Goal: the biaxial strain in the (010) plane that brings the mean nearest-neighbour distance of TiNbO4 (Pnc2) to 1.9500 Å, within 0.0007 Å. Each run is a calculation with MACE-MPA-0 in MACE 0.3.16. Runs are possible only at the following settings: -1, -0.5, 0, +0.5 and +1 %.

At +1 % the result is 1.9485 Å. The value from the first run, taken at an end of the range, was too low. The settings left to try all lie on the same side of it. Of these, 0 % is next, with a result of 1.9562 Å.

With the target between the runs at 0 % and +1 %, the next one is at +0.5 %, giving 1.9520 Å. Between +0.5 % and +1 % the result passes the target of 1.9500 Å, but neither of these two neighbouring settings lands within the tolerance. The nearest result is 1.9485 Å, from +1 %. A straight-line estimate puts the target at about +0.79 %.